Pressure as a control parameter for the lattice parameter a of BaZrAl2O6 (R32)

This section describes a search for the pressure that brings the lattice parameter a of BaZrAl2O6 (R32) to 5.390 Å, with a tolerance of 0.003 Å. All runs use MACE-MPA-0 in MACE 0.3.16. Runs are possible at the following settings only: 0, 2, 4 and 6 GPa.

The initial setting is 0 GPa, for which the calculation gives 5.410 Å. Because pressure usually shortens the lattice parameters and the current value is too high, 4 GPa is chosen for the next run. It yields 5.374 Å. A linear estimate places the target at about 2.2 GPa. Since 2 GPa is the nearest setting available, the next run is made there, with a result of 5.391 Å. The target is thereby met within the tolerance, so no further runs are made.